We wish to determine the thickness of a film with (001) faces that brings the mean nearest-neighbour distance of SnP (rock salt) to 2.758 Å, to within 0.001 Å. The calculations are made in CP2K 2026.2 with PBE. The calculations can be carried out only at the following settings: 5.6, 11.2, 16.8 and 22.4 Å.

At 11.2 Å, the calculated value is 2.709 Å.

The result falls short of the target. With only one point, the right direction is unknown, so a second calculation follows at 5.6 Å. It gives 2.703 Å.

We moved in the wrong direction, so the next setting is 22.4 Å, on the other side. There we find 2.758 Å.

With this result the target is met within the tolerance. In total the search required three runs.

All of the calculations described above are gathered below, listed in the order in which they were made.

```
thickness (Å)  mean nearest-neighbour distance (Å)
11.2                                         2.709
5.6                                          2.703
22.4                                         2.758
```